## Adjusting the biaxial strain in the (0001) plane to set the mean nearest-neighbour distance of MoS2 (R3m)

We seek the biaxial strain in the (0001) plane at which MoS2 (R3m) has a mean nearest-neighbour distance of 2.389 Å, to within 0.001 Å, and determine it with PBE+D3(BJ) calculations in VASP 6.6.1. We are restricted to the settings -1.5, -0.75, 0, +0.75 and +1.5 %, since these are the only ones for which calculations can be run.

Starting at 0 %, we find 2.399 Å.

It helps here to recall that stretching a crystal usually moves its atoms apart. The value obtained so far is too high, so the next run uses -1.5 %, on the side this indicates, and yields 2.389 Å. The target of 2.389 Å is thus met within the tolerance, and the search ends.